We searched 10 crystals of space group P4/mmm that contain selenium for one with an elastic constant C44 of 42.98 GPa, within 0.60 GPa, calculating the elastic constant C44 of each candidate in turn with PBEsol in the unnamed plane-wave code. Before the search began, we collected the formation energy of each candidate from earlier calculations, as shown in the table.

```
candidate,formation energy (eV/atom)
HgPbSeS,-0.2607
CdPbSeS,-0.4444
CaPb3Se2S2,-0.9270
ZnPbSeS,-0.2959
CdGeSe2,-0.3587
Sn2Pb2TeSe2S,-0.4282
Cd2SeS,-0.5027
MgPbSeS,-0.7978
PtPbTeSe,-0.0814
Mg5ZnSe6,-1.1130
```

We used a trend seen in earlier results for crystals of space group P4/mmm that contain selenium: a higher formation energy mostly went with a lower elastic constant C44. We started with Sn2Pb2TeSe2S, which gave 15.38 GPa. The result was below the target, and we moved to a lower formation energy with Mg5ZnSe6 (-1.1130 eV/atom), which gave 43.03 GPa. This crystal met the requirement, and no further candidates were checked.